This search asks which of 11 films with (010) faces has an ionisation energy of 4.512 eV, within 0.100 eV. We calculate the ionisation energy with WC in GPAW, one candidate at a time. All structures use geometries that r2SCAN relaxed beforehand.

Earlier calculations supply these values of the band gap for the candidates:

```
candidate,crystal structure,film,band gap (eV)
SnSiO4(010),P2_12_12,4.9 Å,2.989
TiSiO4(010),Pmc2_1,15.3 Å,3.122
Al2SiGeO7(010),Cm,7.8 Å,2.946
Sr3As4(010),Fdd2,13.3 Å,0.658
HfO2(010),Pca2_1,15.0 Å,3.680
Ga3AsN2(010),Cmc2_1,8.9 Å,1.217
MgZnO2(010),Pmc2_1,16.8 Å,1.665
Al4CO4(010),Cmc2_1,8.6 Å,0.577
GaIn2SbAs2(010),Imm2,6.4 Å,0.236
CuAsS(010),Pnma,5.6 Å,0.897
SiGe(010),Cm,"5.9 Å, H-capped",1.440
```

For films with (010) faces, earlier results link a larger band gap to a higher ionisation energy in most cases, and the choice of the next candidate follows this trend.

The first candidate is HfO2(010), with an ionisation energy of 7.086 eV.

To bring the value down, the next candidate is SiGe(010), with a smaller band gap of 1.440 eV. It gives 4.586 eV.

With 4.586 eV, SiGe(010) meets the target of 4.512 eV. The search takes two runs.